The task is to determine the strain along [0001] under uniaxial stress at which the minimum direct gap of Al2AsP (P3m1) reaches 1.76 eV, within 0.01 eV. This is addressed by calculations with PBEsol in VASP. Only the following settings can be evaluated: -2.4, -1.6, -0.8 and 0 %.

The first run, at -0.8 %, gives 1.82 eV. Since the result exceeds the target and the direction is not yet known, a further run is made at -2.4 %, giving 1.70 eV.

A straight line through the last two runs reaches the target at about -1.60 %. The nearest available setting is -1.6 %, which gives 1.76 eV. This is within the tolerance of the target, and the search ends.